We sought the pressure at which the lattice parameter b of Ti2AlCu (Cmmm) reached 7.8309 Å to within 0.0040 Å, using MACE-MPA-0 calculations in MACE 0.3.16. Only the settings 0, 2, 4 and 6 GPa were accessible to the calculations.

At 0 GPa, the first result was 7.8910 Å. So far the value had been too high. As pressure usually shortens the lattice parameters, the search continued at 4 GPa, where the result was 7.8305 Å. This met the target of 7.8309 Å within the tolerance after two runs in total.